Tuning the band gap of MoTe2 (single layer) by strain along the line at right angles to a shortest lattice vector under uniaxial stress

Task: find the strain along the line at right angles to a shortest lattice vector under uniaxial stress at which the band gap of MoTe2 (single layer) reaches 1.517 eV, within 0.020 eV. Calculations with HSE06@PBE in GPAW answer this. Geometries come from an earlier relaxation with LDA. The available settings are limited to 0, +1.5, +3 and +4.5 %. No other values can be run.

Run 1 is at 0 %: 1.648 eV. The first run already used a setting at the end of the range, and its value came out too high. That leaves only the settings on one side of it, so the next run uses +3 %. It gives 1.567 eV. A linear estimate from the last two runs puts the target at about +4.9 %. The run at +4.5 %, the closest setting, gives 1.487 eV. Look at +3 % and +4.5 %. No other setting lies between them. The target of 1.517 eV falls between their results. But both results miss the tolerance. So the search ends with +4.5 % as the closest, at 1.487 eV. Drawing a straight line between the two results gives about +3.9 %.